Which of 8 crystals with the antifluorite structure has a minimum optical phonon frequency of 657.96 cm⁻¹, within 10.00 cm⁻¹? To answer this, the minimum optical phonon frequency is calculated for one candidate at a time with AM05 in VASP 6.6.1.

The following table lists the mean nearest-neighbour distance of the candidates, drawn from calculations carried out earlier.

```
candidate  mean nearest-neighbour distance (Å)
Be2C                                      1.87
Mg2Sn                                     2.93
Cd2C                                      2.51
Li2O                                      2.00
Li2S                                      2.47
Zn2C                                      2.22
Mg2C                                      2.35
Mg2Ge                                     2.76
```

The choice is guided by earlier results for crystals with the antifluorite structure: within that group, those with a larger mean nearest-neighbour distance mostly show a lower minimum optical phonon frequency. For Cd2C, the first candidate, the minimum optical phonon frequency comes out at 143.67 cm⁻¹. The result is below the target, which points to a crystal with a smaller mean nearest-neighbour distance. Be2C, whose mean nearest-neighbour distance is 1.87 Å, gives 660.37 cm⁻¹. The crystal sought has therefore been found, after two runs.